Using PET-OMAD-S in UPET, we calculate the mean nearest-neighbour distance of 9 crystals that contain lead one at a time until one reaches 2.97 Å, within 0.04 Å. Our starting point is the mean atomic mass of each candidate, listed below.

```
candidate  structure  mean atomic mass (u)
SrPb3S4        Pm-3m                 104.7
CaTi2PbO6     P4/mmm                  43.9
Si5Ge6Pb        P3m1                  65.3
ZrPbBiN         P3m1                 130.4
MgPb2S3        P-3m1                  89.1
Pb5Te4Se      I4/mmm                 162.5
PbC             R-3m                 109.6
Pb4Te2SeS         Cm                 149.4
SnPbTeSe        P2/m                 133.1
```

For crystals that contain lead, earlier results link a higher mean atomic mass to a larger mean nearest-neighbour distance in most cases. We let this steer the search. We begin the search with PbC and obtain 1.89 Å. The result falls short, so we pick Pb4Te2SeS, whose mean atomic mass is higher at 149.4 u. We obtain 2.96 Å. The result lies within the tolerance of the target, which makes this the crystal we seek.